Matching a wanted formation energy within crystals that contain cadmium

Target: formation energy of -2.06 eV/atom ± 0.07 eV/atom among 12 crystals that contain cadmium. Candidates are calculated one by one with MACE-MPA-0 in MACE. The table lists the volume per atom of each candidate, taken from earlier calculations.

| candidate | structure | volume per atom (Å³) |
|---|---|---|
| Cd3Hg3SeS5 | P3m1 | 27.338 |
| MgCdO2 | Pm | 14.531 |
| CdCu2SnO4 | P312 | 14.553 |
| GaInCd4O6 | P2/m | 13.586 |
| Ca2Zn2CdO5 | R3m | 15.588 |
| ZnIn4CdS8 | F-43m | 22.848 |
| CdPb2Se2S | Immm | 27.177 |
| CdCu2Sn | P-6m2 | 19.233 |
| ZnAlGa3CdO8 | R3m | 11.089 |
| CdSnO3 | R-3 | 13.527 |
| Al2GaInCd2O8 | Pm | 12.047 |
| Be4CdTeS4 | R3m | 18.303 |

Among crystals that contain cadmium, a larger volume per atom has mostly gone with a higher formation energy in earlier results. The search uses this to pick candidates.

Run 1, CdCu2Sn: 0.07 eV/atom.

To bring the value down, ZnAlGa3CdO8 is chosen for its smaller volume per atom (11.089 Å³). Result: -2.05 eV/atom.

This crystal is the one that was looked for, and the search ends.